Calculations with SOGGA in VASP serve to determine the shear strain between [0001] and [11-20] at which V2Ir3Ru3 (R-3m) reaches a mean nearest-neighbour distance of 2.661 Å, within 0.003 Å. Calculations can be carried out only at the following settings: 0, +1.8, +3.6 and +5.4 %.

At +5.4 %, the first run gives 2.606 Å. Because the opening run used the extreme setting and fell short of the target, the remaining options all lie on one side of it. Next in line is +1.8 %, with a result of 2.645 Å.

Using a straight line through the last two runs, the estimate is about +0.3 %. The nearest setting, 0 %, yields 2.661 Å. This meets the target of 2.661 Å within the tolerance, and no further runs are needed after three runs.